## Finding a target density among crystals of space group P3m1

This memo tracks a search through 14 crystals of space group P3m1 for a density of 8.68 g/cm³, within 0.30 g/cm³. Each candidate is run separately with SevenNet-0 in SevenNet 0.13.0. We already have the mean atomic mass for all candidates, as shown in the table.

```json
[
  {"candidate": "Mg3HgSeS3", "mean atomic mass (u)": 56},
  {"candidate": "AlIn2As3", "mean atomic mass (u)": 80},
  {"candidate": "Mg4Zn3NiO8", "mean atomic mass (u)": 30},
  {"candidate": "Hg2BiI", "mean atomic mass (u)": 184},
  {"candidate": "AlInSbAs", "mean atomic mass (u)": 85},
  {"candidate": "Si5Sn", "mean atomic mass (u)": 43},
  {"candidate": "AgRh2Ru", "mean atomic mass (u)": 104},
  {"candidate": "Pb6TeSe5", "mean atomic mass (u)": 147},
  {"candidate": "Co2Ni2PdPt", "mean atomic mass (u)": 89},
  {"candidate": "BeCdO2", "mean atomic mass (u)": 38},
  {"candidate": "Al2InSb2As", "mean atomic mass (u)": 81},
  {"candidate": "MnFe2Ni", "mean atomic mass (u)": 56},
  {"candidate": "Al2WMoN4", "mean atomic mass (u)": 49},
  {"candidate": "ZnHg2Te3", "mean atomic mass (u)": 142}
]
```

The choice is guided by earlier results for crystals of space group P3m1, where a higher mean atomic mass usually came with a higher density.

First up is Al2WMoN4, with a density of 6.96 g/cm³.

That is too low, so we move to a crystal with a higher mean atomic mass: AlIn2As3, at 80 u. It gives 4.84 g/cm³.

The result for AlIn2As3 moved away from the target, against the rule of thumb, so mean atomic mass is clearly not the whole story. We carry on. Since the value is too low, we try Pb6TeSe5, which has a higher mean atomic mass of 147 u. Result: 6.33 g/cm³.

We fell short, so the next pick has a higher mean atomic mass. That is Hg2BiI, with 184 u, giving 8.58 g/cm³.

The search is done, since this crystal is the match. Total: four runs.